Calculations with MS2 in VASP are carried out at several values of the pressure until the density of ZnSiN2 (R3m) lies within 0.02 g/cm³ of 5.20 g/cm³. Runs can be performed only at 0, 5, 10 and 15 GPa.

The initial run is made at 5 GPa and gives 4.98 g/cm³. The last value was too low, and pressure raises the density. Accordingly, 15 GPa is tried next and yields 5.20 g/cm³. The result meets the target within the tolerance, and the search stops here, after two runs.